Calculations with PW91 in Quantum ESPRESSO tell us at which strain along [001] under uniaxial stress the volume per atom of YPtBi (half-Heusler) equals 25.75 Å³ within 0.02 Å³. The available runs use -0.8, 0, +0.8 and +1.6 %, and nothing lies in between.

We start at 0 % and obtain 25.62 Å³.

The current result is too low. Since stretching a crystal usually gives it more volume, the next run moves to +1.6 %, which gives 25.78 Å³.

The runs at 0 % and +1.6 % enclose the target. A run at +0.8 %, in between, yields 25.70 Å³.

The search ends without a setting that fits. The results for the neighbours +0.8 % and +1.6 % enclose the target of 25.75 Å³, but each misses it by more than the tolerance. The best available choice is +1.6 %, which gives 25.78 Å³, while a straight line between the two points reaches 25.75 Å³ at about +1.30 %.